A crystal with the wanted density among crystals that contain mercury

You want to know which of 14 crystals that contain mercury comes to a density of 7.301 g/cm³, give or take 0.100 g/cm³. I work through them one at a time with PBEsol in VASP.

Here is the known mean atomic mass of every candidate.

| candidate | structure | mean atomic mass (u) |
|---|---|---|
| Ga2HgSe4 | I-4 | 93.70 |
| Ag2HgSiTe3O | Cm | 105.40 |
| Hg2GePbO6 | R-3 | 77.70 |
| CuAgHgSnSe4 | Aem2 | 100.83 |
| Ag2HgSiTe3Se | Cm | 113.27 |
| CdHgSn2Te4 | Cm | 132.60 |
| CaHgBi | P-62m | 149.88 |
| TiCu2HgTe4 | I-42m | 110.74 |
| ZnHg2Se3 | P3m1 | 117.25 |
| Hg2TeS | Pmn2_1 | 140.21 |
| MgCd2HgS4 | P3m1 | 72.24 |
| AgHg2N | P4/mmm | 130.76 |
| CdHgS2 | R3m | 94.28 |
| HgSiSe | P2_1/m | 102.55 |

Among crystals that contain mercury, a higher mean atomic mass mostly goes with a higher density, according to earlier results. That guides which candidate I try.

1. My first calculation is for Ga2HgSe4 and gives 6.140 g/cm³.
2. Since the result lies below the target, I pick Ag2HgSiTe3Se, whose mean atomic mass is higher at 113.27 u. It gives 6.473 g/cm³.
3. That is too low, so I take a crystal with a higher mean atomic mass next: AgHg2N, whose mean atomic mass is 130.76 u. It gives 8.937 g/cm³.
4. A linear estimate places the target at a mean atomic mass near 119.15 u. Among the remaining crystals, ZnHg2Se3 with 117.25 u is closest. It gives 7.280 g/cm³.

That is within the tolerance, so this is the crystal the search was for.